Searching crystals of space group P4/mmm for a given density

We have 10 crystals of space group P4/mmm and want the one whose density is 10.811 g/cm³, give or take 0.300 g/cm³. Using PET-OMat-S in UPET, we compute the density candidate by candidate. For each candidate we already know the mean atomic mass, shown in the table below.

```
candidate  mean atomic mass (u)
VPt                       123.0
ZnCdTe2                   108.2
Co2RhRu                    80.5
Sr2TaVO6                   50.3
LiLaIn6                   104.3
Mg2InTlH6                  37.4
AlSnAsSe                   74.9
K2BrCl                     48.4
ZrVC2                      41.5
K2ZrMoO6                   36.1
```

Earlier results for crystals of space group P4/mmm show that those with a higher mean atomic mass mostly have a higher density. We use this to guide the choice. The first candidate is VPt, and its density comes out as 14.325 g/cm³. The value is too high. Going to a lower mean atomic mass, the next candidate is Co2RhRu at 80.5 u, giving 10.871 g/cm³. That matches 10.811 g/cm³ within the tolerance, so this crystal is our answer.